Searching crystals that contain oxygen for a target density

For 8 crystals that contain oxygen, a density of 6.18 g/cm³ is sought, within 0.10 g/cm³. One candidate at a time is calculated, using PBEsol in the unnamed plane-wave code. For each candidate, the mean atomic mass is known in advance. The values are as follows.

```
candidate         structure  mean atomic mass (u)
BaO               NiAs type                  76.7
Al2O3                    P1                  20.4
CaVO3      cubic perovskite                  27.8
PbTiO3                 P4mm                  60.6
VPbO3                  P4mm                  61.2
BaMnO3     cubic perovskite                  48.1
Ca3PbO                Pm-3m                  68.7
PbO                    Cccm                 111.6
```

Earlier results for crystals that contain oxygen show that those with a higher mean atomic mass mostly have a higher density. This is used to guide the choice.

The search begins with Ca3PbO. It gives 5.16 g/cm³. The result is too low. A higher mean atomic mass is therefore sought. BaO is chosen (76.7 u), and it gives 6.22 g/cm³. The target of 6.18 g/cm³ is met by this crystal. The search stops here.